Crystals that contain sulfur: locating a crystal with a chosen maximum zone-centre phonon frequency without LO shift

We look among 9 crystals that contain sulfur for one with a maximum zone-centre phonon frequency without LO shift of 325.20 cm⁻¹, within 8.00 cm⁻¹. The maximum zone-centre phonon frequency without LO shift is calculated for one candidate at a time, with PET-OMat-S+D3(BJ) in UPET 0.3.1.

The known mean atomic masses of the candidates are as follows.

```
candidate    structure  mean atomic mass (u)
Ti2Sn3Se5S5         Cm                  67.1
Sb2Te2S            R3m                 106.2
Sc2Sb2Te3S3         Cm                  81.2
Hg5TeSeS3         Imm2                 130.6
Zn3BeSeS3          R3m                  47.5
HfSeS             C2/m                  96.5
PtSnSe2S2           Pm                  89.3
Al4TeSe2S          R3m                  53.2
Hf2Se3S             Cm                 104.3
```

In earlier results for crystals that contain sulfur, a lower maximum zone-centre phonon frequency without LO shift mostly comes with a higher mean atomic mass. Candidates are chosen with this in mind. For Sb2Te2S, the first candidate, the maximum zone-centre phonon frequency without LO shift is 204.19 cm⁻¹. Since this is too low, a crystal with a lower mean atomic mass is taken next: Ti2Sn3Se5S5, with a mean atomic mass of 67.1 u, which gives 355.61 cm⁻¹. A linear estimate from the last two results points to a mean atomic mass near 75.0 u. The closest remaining candidate is Sc2Sb2Te3S3 (81.2 u). Its result is 296.72 cm⁻¹. We report a negative result. Based on the data and the selection rule, the sought crystal should have a mean atomic mass from 67.1 u to 81.2 u. The remaining candidates all lie outside this interval. Sc2Sb2Te3S3 came closest, with 296.72 cm⁻¹.